This section determines the pressure for which HgI (I4/mmm) attains a density of 7.9 g/cm³, to within 0.1 g/cm³, using HSE06+D3 calculations in VASP. It should be kept in mind that the runs are restricted to the settings 0, 0.5, 1 and 2 GPa.

At 0 GPa, the first run gives a value of 7.3 g/cm³. Pressure raises the density, as is known from physics. With the current value too low, this fixes the side on which the next setting lies, and 0.5 GPa was therefore run. Its result was 7.6 g/cm³.

Drawing a straight line through the last two runs places the target near 1.00 GPa. The closest setting that can be used is 1 GPa, and there the result is 7.9 g/cm³. This result lies close enough to the target, so no further runs are needed.